### Setting strain along [1-100] under uniaxial stress so that SrCd2As2 (P-3m1) has the wanted density

optB88-vdW calculations in SIESTA are used to find the strain along [1-100] under uniaxial stress at which SrCd2As2 (P-3m1) has a density of 5.792 g/cm³, to within 0.004 g/cm³. Calculations can be done at 0, +1, +2 and +3 % only.

Run 1 at 0 % yields 5.845 g/cm³. Current value: too high. It is known that stretching a crystal usually lowers its density. This points to +2 % as the next setting, and it gives 5.790 g/cm³. That lies close enough to the target of 5.792 g/cm³, and the search stops here after two runs.